**Finding the biaxial strain in the (0001) plane that gives SiGe (P3m1) a set volume per atom**

The volume per atom of SiGe (P3m1) depends on the biaxial strain in the (0001) plane. We look for the setting that gives 21.2 Å³, within 0.1 Å³. Each run uses LDA in Quantum ESPRESSO. The runs exist for 0, +1.2, +2.4 and +3.6 %, and for no other settings.

We begin with 0 %. This gives 20.8 Å³.

Our current result is too low. Because stretching a crystal usually gives it more volume, we choose +2.4 % next. That run gives 21.6 Å³.

A straight line through the last two runs reaches the target at about +1.2 %. The nearest available setting is +1.2 %. It gives 21.2 Å³.

The result is within the tolerance, so no further run is needed.

For reference, the table collects all runs in order.

| strain (%) | volume per atom (Å³) |
|---|---|
| 0 | 20.8 |
| 2.4 | 21.6 |
| 1.2 | 21.2 |